# Screening crystals that contain tantalum for a target density of states near the Fermi level

Aim: find among 14 crystals that contain tantalum one whose density of states near the Fermi level is 0.32 states/eV per atom, within 0.02 states/eV per atom. Candidates are run one by one with PBEsol in VASP 6.6.1. Earlier calculations give the following values of mean nearest-neighbour distance for the candidates.

\begin{tabular}{lrr}
\hline
candidate & structure & mean nearest-neighbour distance (Å) \\
\hline
Ta2GeC & P-4m2 & 2.1749 \\
Ta3Te2Se & P-6m2 & 2.7427 \\
TaAlW2Mo4 & R-3m & 2.6989 \\
TaRuSn2O6 & Pmm2 & 2.0232 \\
TiTaSi2 & Pmmm & 2.5816 \\
TaVSiC & R3m & 2.2066 \\
TaNb3CN3 & Pmm2 & 2.2101 \\
BaLu2Ta & P-6m2 & 3.1257 \\
Ta2WC3 & P-3m1 & 2.2001 \\
Zr2TaNb2N5 & R3m & 2.2061 \\
TaV2WC4 & C2/m & 2.0903 \\
HfTa2SiC2 & P-3m1 & 2.2798 \\
TaSF2 & P4/mmm & 2.1021 \\
ScTaIn2As2 & F222 & 2.7907 \\
\hline
\end{tabular}

As a guide: in earlier results for crystals that contain tantalum, a larger mean nearest-neighbour distance usually came with a higher density of states near the Fermi level.

Starting with TaAlW2Mo4: 0.71 states/eV per atom. That is too high, so a crystal with a smaller mean nearest-neighbour distance is next: Ta2WC3, whose mean nearest-neighbour distance is 2.2001 Å. It gives 0.37 states/eV per atom. On a straight line through the last two results, the target would lie at a mean nearest-neighbour distance of roughly 2.1267 Å. Among the remaining candidates TaSF2 comes closest, with 2.1021 Å. It gives 0.44 states/eV per atom. TaSF2 went the wrong way, contrary to the rule of thumb. Clearly mean nearest-neighbour distance does not settle the matter on its own, and we carry on. As the result is above the target, the next candidate should have a smaller mean nearest-neighbour distance. TaRuSn2O6, at 2.0232 Å, comes out at 0.31 states/eV per atom. This is the crystal we were looking for, so the search stops here.